For Ti5C2N3 (C2/m), the share of N replaced by B is varied until the lattice parameter c comes within 0.0020 Å of 7.4314 Å, with each setting calculated in the unnamed code at the PBE level. No setting other than 0, 4.76, 11.11 and 16.67 % can be used in a run.

The initial setting is 11.11 %, for which the calculation gives 7.4434 Å.

Because a single run gives no indication of how the setting should be changed to lower the value, a second run is performed at 4.76 %. The result is 7.4310 Å. This result is accepted as within the tolerance, and the search is concluded.